### Ga3InSb2As2 (Pm): control of the mean nearest-neighbour distance by variation of the biaxial strain in the (001) plane

Runs at different values of the biaxial strain in the (001) plane were performed with PBE in VASP 6.6.1 in order to bring the mean nearest-neighbour distance of Ga3InSb2As2 (Pm) to 2.5806 Å, within 0.0020 Å. The set of settings for which runs are possible is limited to -3, -2, -1 and 0 %.

Starting at -3 %, the calculation yields 2.5610 Å. Because stretching a crystal usually moves its atoms apart, and the current value is too low, the search was moved to -1 %. There, 2.5810 Å was obtained. This is within the tolerance of the target, 2.5806 Å, and the search was ended after two runs. The setting that would give exactly 2.5806 Å is estimated by interpolation to be about -1.04 %.